Screening crystals that contain phosphorus by band gap

Among 15 crystals that contain phosphorus, we seek one with a band gap of 3.04 eV, allowing a deviation of 0.20 eV. Each candidate is calculated separately with PBEsol, using CP2K. The crystal structures used here had already been relaxed with r2SCAN before these calculations were run.

The known mean atomic masses of the candidates are given in the table that follows.

```
candidate	structure	mean atomic mass (u)
CoIrAsP	Pmm2	89.3
AlGa5P6	C222	46.8
Na3P	ReO3 type	25.0
SrPdP	P6_3/mmc	75.0
TaNbP2	Cm	84.0
Ga5As3P2	Imm2	63.5
Al2InAs2P	P3m1	58.3
Nb4As3P	P1	78.4
NbWAs2P2	Cm	81.4
AlGa2In2P5	Cm	55.1
CoPdAsP	Pmm2	67.8
AlGa4InP6	P3m1	50.5
InPO4	I4_1/amd	35.0
ScPO4	I4_1/amd	23.3
CsKPO3F	Pnma	38.6
```

In earlier results for crystals that contain phosphorus, a smaller band gap mostly appears together with a higher mean atomic mass, and the search used this relation to decide which candidates to calculate.

Calculating CoIrAsP first yields a band gap of 0.00 eV.

Since the value lies below the target, the search moves to a lower mean atomic mass and takes AlGa4InP6 (50.5 u), which yields 0.92 eV.

The value falls short, so ScPO4 is calculated next, as its mean atomic mass of 23.3 u is lower. This gives 4.53 eV.

A linear estimate from the last two results suggests a mean atomic mass of about 34.5 u. Among the crystals not yet calculated, InPO4 is the closest, at 35.0 u, and its result is 2.97 eV.

That result matches the target of 3.04 eV, so this crystal is the one that was sought.